For La2Al3Ga3Pd4 (P6/mmm), the share of Pd replaced by Pt that gives a lattice parameter a of 5.4656 Å, within 0.0020 Å, is sought with PBEsol calculations in VASP 6.6.1. Only the settings 0, 25, 50, 75 and 100 % are available for runs.

Starting at 0 % gives 5.4318 Å.

The first run used the extreme setting and gave a value that is too low, so only settings on one side remain. The next is 50 %, which gives 5.4477 Å.

The step helped but fell short. A run further on, at 75 %, yields 5.4572 Å.

A linear estimate from the last two runs puts the target near 97 %. The closest setting, 100 %, yields 5.4667 Å.

That is close enough to 5.4656 Å, within tolerance, so no further run is made.